This section looks for the share of Te replaced by Se that brings the density of CdTe (wurtzite) to 5.738 g/cm³ within 0.009 g/cm³. Each run is a PBEsol calculation in Quantum ESPRESSO. The available settings are 0, 25, 50, 75 and 100 %. Nothing in between can be computed.

The first run, at 75 %, gives 5.688 g/cm³. The value is below the target, but from a single run we cannot tell the direction. A second run at 25 % gives 5.771 g/cm³. A straight line through the last two runs reaches the target at about 45 %. The nearest setting available is 50 %, which gives 5.736 g/cm³. That falls within the tolerance, so the search is finished.